At which share of Si replaced by Ge does Si (diamond) attain a lattice parameter a of 5.472 Å, within 0.020 Å? The question was addressed by a series of PET-OMat-S calculations in UPET 0.3.1. Of all conceivable settings, runs are possible only at 0, 25, 50, 87.5 and 100 %.

The search was started at 100 %, where a value of 5.768 Å was obtained. A value that was too high was obtained with the first run, which used an extreme setting. Settings on one side only are left to be tried. 87.5 % was run next and yielded 5.722 Å. A straight line through the last two runs reaches the target at about 20 %. The nearest available setting, 25 %, gave 5.529 Å. A linear estimate from the last two results places the target near 7 %. The closest available setting is 0 %, which gave 5.466 Å. This is within the tolerance of the target, and the search was ended after four runs.